### In search of the right pressure: the density of H4CN2O (Pnma)

At which pressure does the density of H4CN2O (Pnma) come to 1.83 g/cm³, within 0.02 g/cm³? I tried to answer this with CHGNet 0.3.0+D3(BJ) calculations in the chgnet package. I could only run the calculations at 0, 2, 4 and 6 GPa, so the answer has to come from those settings.

At 0 GPa, the result is 1.57 g/cm³. So far the value was too low. It is well established that pressure raises the density, so the next setting to try was 4 GPa, and it gave 1.82 g/cm³. That result lies within the tolerance, so two runs were all it took.